**The biaxial strain in the (001) plane at which MgZn2O3 (Cmc2_1) reaches a given density**

The question here is what biaxial strain in the (001) plane brings the density of MgZn2O3 (Cmc2_1) to 4.49 g/cm³, within 0.01 g/cm³. Runs with PBE in VASP 6.6.1 are used to find it. The settings covered by the runs are -3, -1.5, 0, +1.5 and +3 %. No other settings can be checked with this data.

At 0 %, the first calculation gives 4.56 g/cm³. We know that stretching a crystal usually lowers its density. With the value so far too high, the next run is placed at +3 %. It gives 4.44 g/cm³. Following a straight line through the two most recent runs, the target would be met at roughly +1.7 %. At +1.5 %, the nearest setting, the result is 4.49 g/cm³. That lies close enough to the target of 4.49 g/cm³, so no further runs are needed.